### The Debye temperature of CdSe (wurtzite) as a function of pressure

For CdSe (wurtzite), we seek the pressure giving a Debye temperature of 168.89 K, with a tolerance of 1.00 K, from PBEsol calculations carried out in VASP. Calculations are available only at 0, 1, 2 and 4 GPa.

At 0 GPa, the first calculation yields 178.85 K.
Because the first run, at the end of the range, produced a value above the target, the search continued on the only side left. The run at 2 GPa gave 168.43 K.
The result meets the target of 168.89 K within the tolerance, ending the search after two runs.